Our goal here is a volume per atom of 26.69 Å³ for GaIn2As2P (Cm), within 0.01 Å³. We vary the strain along [001] under uniaxial stress and calculate each setting with MACE-MPA-0 in MACE 0.3.16. The runs are limited to -1, -0.5, 0, +0.5 and +1 %, and nothing in between.

We begin with 0 %, which gives 26.63 Å³. Right now we are too low. Here the physics helps: stretching a crystal usually gives it more volume. That points us to +1 %, which gives 26.74 Å³. A straight line through our last two results says about +0.55 %. We pick +0.5 %, the setting nearest to it, and get 26.69 Å³. We hit the target at +0.5 %, with 26.69 Å³, after three runs.